Biaxial strain in the (0001) plane and the mean nearest-neighbour distance of Ba2LaTaO6 (R-3)

At which biaxial strain in the (0001) plane does the mean nearest-neighbour distance of Ba2LaTaO6 (R-3) come to 2.165 Å, within a tolerance of 0.002 Å? This is established through calculations with PBEsol using the unnamed code. The set of permitted settings comprises -3, -2, -1 and 0 % and nothing beyond these.

The first run, at 0 %, gives 2.171 Å.

The result so far is too high. The relation that stretching a crystal usually moves its atoms apart determines the side on which the search continues, and the calculation at −1 % yields 2.162 Å. The target of 2.165 Å is bracketed by the results for −1 % and 0 %, which are neighbours among the available settings, and neither is within the tolerance. The setting −1 % comes nearest, with 2.162 Å, and a straight-line interpolation suggests that the target corresponds to about −0.7 %.